Locating the strain along [0001] under uniaxial stress that yields a desired density of states near the Fermi level for Mo2As2O (R-3m)

Using GPAW 26.7.0 with r2SCAN, we search for the strain along [0001] under uniaxial stress that brings the density of states near the Fermi level of Mo2As2O (R-3m) to 0.66 states/eV per atom within 0.01 states/eV per atom. Runs can be carried out only at -1.5, 0, +1.5 and +3 %, with no intermediate settings.

The search begins at 0 %, with a result of 0.68 states/eV per atom.
Too high, but a single point leaves the direction open, so a second run follows at +3 %. It yields 0.77 states/eV per atom.
That step was in the wrong direction. A run on the opposite side, at -1.5 %, yields 0.66 states/eV per atom.
The result is close enough to the target of 0.66 states/eV per atom, so no further runs are needed.